We want the mean nearest-neighbour distance of Mg2Zn3CdO6 (P3m1) to come to 2.0215 Å, within 0.0007 Å, by changing the biaxial strain in the (0001) plane. Calculations with MACE-MPA-0 in MACE 0.3.16 show when it does. Keep in mind that runs can be done at 0, +1, +2 and +3 % and nowhere in between.

A first run at 0 % gives 2.0120 Å. Because stretching a crystal usually moves its atoms apart, a value that is too low points to +1 %. That run gives 2.0175 Å.

A linear estimate from the last two runs points to about +1.7 %, so we run at +2 %, the closest setting, and get 2.0216 Å. That is close enough to 2.0215 Å, so we stop.